**Energy above the bulk across sheets that contain gallium and the search for a target value**

We want to find, among 13 sheets that contain gallium, one with an energy above the bulk of 0.460 J/m², give or take 0.007 J/m². I calculate the energy above the bulk with PBE+D3(BJ) in the unnamed code for one candidate after the other. The table below lists the mean nearest-neighbour distance for each candidate, taken from earlier calculations.

```
candidate,form,mean nearest-neighbour distance (Å)
ZnGa2S4,single layer,2.28
Li3AlGa2S6,3 layers,2.33
GaIn2Se3,2 layers,2.53
AlGa2In3Se3S3,single layer,2.49
GaS,2 layers,2.34
Ga6TeSe3S2,3 layers,2.44
GaSbTeSe2,single layer,2.76
GaInSe3,2 layers,2.51
GaIn3Se3S,3 layers,2.54
Ga3TlGe4Te4,single layer,2.55
GaSe,2 layers,2.46
TaGaTe4,3 layers,2.75
GaSb3Te2Se4,single layer,2.78
```

Earlier results for sheets that contain gallium show that those with a larger mean nearest-neighbour distance mostly have a higher energy above the bulk, so I used that to guide the choice.

Starting with GaSe, the result was 0.305 J/m². That is too low, so the next candidate has a larger mean nearest-neighbour distance: GaSbTeSe2, with 2.76 Å. It gave 0.467 J/m². Since that is close enough to 0.460 J/m², this crystal is the one the search was meant to find, and the search ends after two runs.